For TiSiO4 (P-6m2), which strain along [1-100] under uniaxial stress brings the volume per atom to 20.135 Å³, give or take 0.005 Å³? We find out by running LDA in the unnamed plane-wave code. Calculations can be done at 0, +1, +2 and +3 % and at no other settings.

A first run at 0 % comes out at 20.057 Å³.

We are too low at the moment. Recall that stretching a crystal usually gives it more volume. Following that, we try +1 % next, which gives 20.097 Å³.

A linear estimate from the last two points puts the target near +1.9 %, so we run at +2 %, the closest setting, and get 20.132 Å³.

That meets the target, so we stop after three runs.